### Selecting from crystals of three elements by formation energy

The question was which of 15 crystals of three elements had a formation energy of -0.2041 eV/atom, within 0.0300 eV/atom. The formation energy was calculated for one candidate at a time with SG4 in VASP 6.6.1. For each candidate, the volume per atom from earlier calculations is collected in the table below.

```
candidate,volume per atom (Å³)
HfCdN2 (I4_1/amd),12.469
MgGeBi2 (I-42d),33.797
Ga2In5N7 (R3m),14.283
MgGeSb2 (I-42d),30.932
InCuSe2 (I-42d),24.058
Pt3SnTe8 (P-3m1),25.088
ZnSnTe2 (P-3m1),26.230
Cu2SnS3 (Imm2),19.463
Hf4CN2 (I4/mmm),13.249
Ga3InSb4 (P-43m),29.913
In2SeS (P4/mmm),22.987
AlCuS2 (Pmn2_1),18.058
Ga2TeS2 (I4_1md),24.913
AlInPt6 (P4/mmm),15.181
Ga3InP4 (P-43m),21.201
```

Earlier results for crystals of three elements showed that those with a larger volume per atom mostly had a higher formation energy, and this guided the choice of candidates.

First, Ga3InP4 was calculated, with a result of -0.2951 eV/atom.

Since the result was too low, the next candidate was chosen with a larger volume per atom. This was In2SeS (22.987 Å³), which gave -0.3980 eV/atom.

With In2SeS, the value moved further from the target, against expectation. This indicated that other factors besides the volume per atom played a part, and the search continued. As the result lay below the target, ZnSnTe2 was taken next for its larger volume per atom of 26.230 Å³, and it gave -0.2241 eV/atom.

This was the crystal that had been sought, and the search ended there.